This section finds the pressure at which PbBi2Te4 (I-4m2) has a lattice parameter c of 12.512 Å, within 0.030 Å. The runs use PBEsol+SOC in the unnamed plane-wave code. The available runs are limited to 0, 1.5, 3 and 6 GPa.

The search starts at 3 GPa. This gives 12.144 Å. The result so far is too low. Since pressure usually shortens the lattice parameters, the next setting is 1.5 GPa. It gives 12.310 Å.

A linear estimate from the last two runs puts the target near -0.3 GPa. The closest available setting is 0 GPa, which gives 12.515 Å. At 0 GPa, the value is 12.515 Å. This meets the target.